**Searching among crystals of space group P-3m1 for a given elastic constant C44**

Our task is to find, among 10 crystals of space group P-3m1, a crystal whose elastic constant C44 is 36.11 GPa, within 8.00 GPa. Each candidate is calculated in turn with PBEsol, using the unnamed code. For each candidate, the table lists the volume per atom from earlier calculations.

| candidate | volume per atom (Å³) |
|---|---|
| Sc5InN6 | 11.38 |
| Sc5AlN6 | 10.67 |
| SiSn5 | 32.20 |
| Sr2MnPbO6 | 14.72 |
| Sc5GaN6 | 10.85 |
| Zr2VC3 | 11.34 |
| Ta2VC3 | 10.25 |
| Ti2VC3 | 9.47 |
| Nb4W5 | 16.39 |
| Ce2ZrS6 | 21.48 |

Among crystals of space group P-3m1, a larger volume per atom has mostly gone together with a lower elastic constant C44 in earlier results, and this guides our choice. The first candidate is Sc5InN6, and its elastic constant C44 comes out as 126.70 GPa. Too high, then, and so the next candidate should have a larger volume per atom. We take Ce2ZrS6 (21.48 Å³) and find 33.46 GPa. This value is within the tolerance, so this crystal is the one we wanted.